# Search over biaxial strain in the (001) plane for a target density in TiO2 (rutile)

Goal: find the biaxial strain in the (001) plane at which the density of TiO2 (rutile) reaches 4.279 g/cm³, within 0.009 g/cm³. We run Buckingham calculations in LAMMPS 22 Jul 2025. The setup allows runs at -1.5, -0.75, 0, +0.75 and +1.5 % and at no other settings.

Starting point 0 %. Result: 4.367 g/cm³. The current value is too high. Because stretching a crystal usually lowers its density, the search continues with +0.75 % and gets 4.324 g/cm³. We fit a straight line to the last two runs, which hits the target near +1.53 %. The run at +1.5 %, closest to that, gives 4.279 g/cm³. This meets the target of 4.279 g/cm³, so no further runs are needed.